# Setting the volume per atom of Ni3Ag3Sn2 (P4mm) by biaxial strain in the (001) plane

This search uses r2SCAN in VASP to find out at which biaxial strain in the (001) plane the volume per atom of Ni3Ag3Sn2 (P4mm) comes to 15.54 Å³, within 0.01 Å³. For this, the options are -3.6, -2.4, -1.2 and 0 %, with nothing outside that list.

Run one is at 0 % and comes out at 15.63 Å³.

The value so far is too high. Since stretching a crystal usually gives it more volume, the next run uses -2.4 %, which gives 15.60 Å³.

The result moved toward the target without reaching it, so -3.6 % comes next. It gives 15.54 Å³.

This result is within tolerance, and the search is done.

All of the runs above appear in the following table, in order of execution.

| strain (%) | volume per atom (Å³) |
|---|---|
| 0 | 15.63 |
| -2.4 | 15.60 |
| -3.6 | 15.54 |